At which biaxial strain in the (010) plane does the mean nearest-neighbour distance of ZnGeN2 (Pna2_1) reach 1.914 Å, within 0.001 Å? Calculations with SevenNet-0 in SevenNet answer this. Calculations are available only at the following settings: -2.4, -1.2, 0, +1.2 and +2.4 %.

The search begins at 0 %, with a result of 1.919 Å. So far the result is too high. It is known that stretching a crystal usually moves its atoms apart. The search therefore continues with −1.2 % and obtains 1.914 Å. This lies within the tolerance of the target, so the search ends after two runs.